Crystals of space group C2/m: selection by effective hole mass

Which of 10 crystals of space group C2/m has an effective hole mass of 0.409 mₑ, within 0.100 mₑ? Candidates are run in turn with PBE in SIESTA 5.4.2.

Starting point: band gap per candidate, from earlier calculations.

| candidate | band gap (eV) |
|---|---|
| Sc5GaN6 | 0.36 |
| MgZnSiO4 | 3.20 |
| Y4Hf2TiSnO14 | 2.99 |
| Li2ScBiS4 | 1.68 |
| Al2Ga2GeO8 | 2.70 |
| Rb2LuYMg8Sb8 | 0.36 |
| SiGe3O8 | 1.44 |
| Sc5In2N7 | 0.91 |
| LuGaO3 | 3.06 |
| Cs2LaYZn2Te6 | 1.56 |

In earlier results for crystals of space group C2/m, band gaps and effective hole masses mostly moved in the same direction: a larger band gap, a larger effective hole mass. This trend guides the selection here.

1. First candidate: Sc5In2N7. Calculated effective hole mass: 0.849 mₑ.
2. This is too high, so a crystal with a smaller band gap is next: Sc5GaN6, with 0.36 eV. It gives 0.443 mₑ.

This is the crystal that was looked for, and the search ends.